Screening crystals of space group P-6m2 for a chosen maximum zone-centre phonon frequency without LO shift

I look among 14 crystals of space group P-6m2 for one with a maximum zone-centre phonon frequency without LO shift of 695.9 cm⁻¹, to within 20.0 cm⁻¹. Each candidate is calculated in turn with LDA in VASP 6.6.1.

I already have the mean atomic mass for each of them:

| candidate | mean atomic mass (u) |
|---|---|
| Zn2IBr3 | 82.9 |
| NaTaSeS | 78.7 |
| Ba2AgAuBi2 | 166.2 |
| MoTeSe | 100.8 |
| TaNbC2 | 74.5 |
| RbZnCO3F | 32.8 |
| HfNbN2 | 74.9 |
| In2CO | 64.4 |
| NaVSeS | 46.2 |
| GaAlN2 | 31.2 |
| NaNbSeS | 56.7 |
| AgAu2Sn | 155.1 |
| CsBa2PBr2 | 99.7 |
| Rb3ICl2 | 75.7 |

I go by a trend from earlier results for crystals of space group P-6m2: the ones with a higher mean atomic mass mostly have a lower maximum zone-centre phonon frequency without LO shift.

The first crystal I calculate is HfNbN2, with a maximum zone-centre phonon frequency without LO shift of 668.8 cm⁻¹. Below target, so I go to TaNbC2, with a lower mean atomic mass of 74.5 u, and get 706.3 cm⁻¹. This crystal meets the target of 695.9 cm⁻¹, and the search is over.